For ZnS (zinc blende), we searched for the pressure at which the volume per atom equals 18.83 Å³ to within 0.07 Å³, using PBE as implemented in Quantum ESPRESSO. Runs could be performed only at 0, 1.5, 3 and 6 GPa.

At 3 GPa, the first calculation yields 19.46 Å³. Our value is too high. We know that pressure lowers the volume per atom, so the next setting to try is 6 GPa, and it yields 18.80 Å³. This value is close enough to the target of 18.83 Å³, and no further runs are needed. Between the runs, an interpolated estimate for exactly 18.83 Å³ is about 5.86 GPa.